For LuPb2AsO6 (P4/mmm), the pressure is varied until the change in volume per atom comes within 0.4 % of -10.7 %, with each setting calculated in UPET at the PET-MAD-S 1.6 level. Runs are restricted to the settings 5, 10, 15 and 20 GPa.

Starting at 10 GPa, the first result is -6.1 %. The result is too high, and one run does not show which way the setting should be changed. A second run is therefore made at 5 GPa, giving -3.3 %. A linear estimate places the target at about 18.2 GPa. Since 20 GPa is the nearest setting available, the next run is made there, with a result of -10.5 %. Since -10.5 %, obtained at 20 GPa, is within the accepted tolerance, 20 GPa is taken as the result of the search.

The table below lists each run described above, in the order of execution.

```json
[
  {"pressure (GPa)": 10, "change in volume (%)": -6.1},
  {"pressure (GPa)": 5, "change in volume (%)": -3.3},
  {"pressure (GPa)": 20, "change in volume (%)": -10.5}
]
```